The aim of this search is to find the biaxial strain in the (0001) plane at which the strain normal to the plane of LaMg2TaO6 (R-3) reaches -0.99 %, within 0.10 %. Each setting is checked by a calculation with MACE-MPA-0 in MACE. Calculations are limited to a fixed set of settings, namely -2, -1, +1 and +2 %.

A first calculation at +1 % yields -0.62 %.

It is known that a crystal that is stretched in a plane usually gets thinner across it. With the value so far too high, the workflow continues on the side this indicates and calculates +2 %, which yields -1.21 %. Between +1 % and +2 %, two neighbouring settings, the result crosses the target of -0.99 %, although neither run lands within the tolerance. The workflow reports +2 % as the closest, with -1.21 %, and notes that interpolating linearly between the two results gives about +1.6 %.